The search covers 13 crystals of space group R3m for an effective electron mass of 0.04 mₑ, within 0.01 mₑ. Each candidate is run separately with RPBE in SIESTA 5.4.2. The structures were relaxed beforehand with PBEsol, a different method.

Earlier calculations give the band gap of each candidate:

```
candidate    band gap (eV)
MgGaInO4             2.291
MgCd3Se3S            1.277
Si9Ge5               0.457
Al2Ga5As6P           1.172
MgZn3CdSe5           1.395
AlGa6As4P3           1.189
MgCd3Hg3Te7          0.421
Mg3AlInO6            2.860
MgAlInO4             2.744
MgZn3CdS5            2.120
GaInCdO4             0.868
AlGa2In2P5           1.135
MgZn3CdTe5           1.384
```

For crystals of space group R3m, earlier results suggest that the effective electron mass is mostly larger where the band gap is larger, so the choice follows the band gap. First up is MgCd3Se3S, at 0.13 mₑ. This is too high. The next candidate should have a smaller band gap. Si9Ge5, at 0.457 eV, gives 0.28 mₑ. The result for Si9Ge5 moved away from the target, against the rule of thumb, so band gap is not all that counts. The search goes on. To come down, the next choice is MgCd3Hg3Te7, whose band gap of 0.421 eV is smaller. It gives 0.04 mₑ. This crystal is the one the search was looking for.